The task is to pick, from 15 crystals of 5 elements, a crystal with a Young's modulus of 86.5 GPa within 5.0 GPa. We calculate the Young's modulus with PBEsol in the unnamed plane-wave code, one candidate at a time.

We begin from the volume per atom of each candidate, known from earlier calculations and shown in the table below.

| candidate | structure | volume per atom (Å³) |
|---|---|---|
| Al3GaSbAs2P | Cm | 23.583 |
| AlGa10InAs2P10 | P1 | 21.119 |
| Al4Ga2Sb3As2P | Pm | 25.293 |
| Ca2LiMg2B3N6 | Fmmm | 11.177 |
| ScGaSiGeO7 | P1 | 11.296 |
| Ga2CuAgTe3Se | P1 | 26.833 |
| ZnAlGaSiAs4 | I-4 | 22.020 |
| Al2GaInCu4O8 | C2/m | 11.072 |
| KNaAlGaTe4 | I222 | 29.450 |
| Zn2CdHgSe2S2 | Pm | 23.588 |
| Ge3Sn3Te3SeS2 | Cm | 25.547 |
| Cu2HgSiSe3S | Cm | 21.172 |
| Mg2GeSnAs2P2 | C2 | 24.644 |
| TiZnCu2Se2S2 | Fmm2 | 19.785 |
| Sr2Cu2SeSF2 | P4mm | 16.916 |

Since earlier results for crystals of 5 elements show that a larger volume per atom mostly goes with a lower Young's modulus, this trend serves as a guide in the search. A first calculation for Ca2LiMg2B3N6 yields a Young's modulus of 109.2 GPa. The result is too high. Following the rule of thumb, we pick Sr2Cu2SeSF2, which has a larger volume per atom of 16.916 Å³, and obtain 90.2 GPa. That settles the search: this crystal is the one that was looked for.